The shear modulus should be 42.5 GPa, within 2.0 GPa. Candidates: 11 crystals that contain oxygen, calculated in turn with PBE in VASP 6.6.1. From earlier calculations, the formation energy of each candidate is known:

```
candidate           formation energy (eV/atom)
CaSc2SnO6 (R-3)                         −2.817
Ba2ZrNbO6 (P4/mmm)                      −3.055
AlCuO2 (R-3m)                           −2.078
MgZn3O4 (P-43m)                         −1.739
TlSbO3 (R-3)                            −1.300
PbSbAsO6 (P312)                         −1.347
SiO2 (C222_1)                           −2.810
Bi4PClO4 (C2/m)                         −0.920
SrCaHf2O6 (Cmmm)                        −3.368
BaZr2PbO6 (P4/mmm)                      −2.878
TaPb2BiO6 (R-3)                         −1.757
```

The choice of candidates follows a trend seen earlier for crystals that contain oxygen. Those with a higher formation energy mostly have a lower shear modulus. Run 1, Ba2ZrNbO6: 89.9 GPa. Too high. TaPb2BiO6, whose formation energy is −1.757 eV/atom, is higher in formation energy and gives 42.2 GPa. That is within the tolerance around the target of 42.5 GPa, so this crystal is the answer. The search took two runs.